Using r2SCAN in VASP, we will search for the pressure at which the lattice parameter c of GaIn3Te2Se2 (F222) comes to 11.40 Å, allowing a deviation of 0.04 Å. Before you choose, check which settings are available. The calculations exist only for 0, 1.5, 3 and 4.5 GPa.

The first calculation, at 3 GPa, gives 11.31 Å. So far the value is too low. Since pressure usually shortens the lattice parameters, the next setting should lie on the side this points to, so we try 0 GPa. It gives 11.79 Å. The runs at 0 GPa and 3 GPa enclose the target, so we try 1.5 GPa between them. The result is 11.52 Å. No setting gives a result within the tolerance. The two neighbours 1.5 GPa and 3 GPa have results on either side of the target of 11.40 Å, and 3 GPa is the closer of them with 11.31 Å. A straight line between the two results would meet the target at about 2.4 GPa.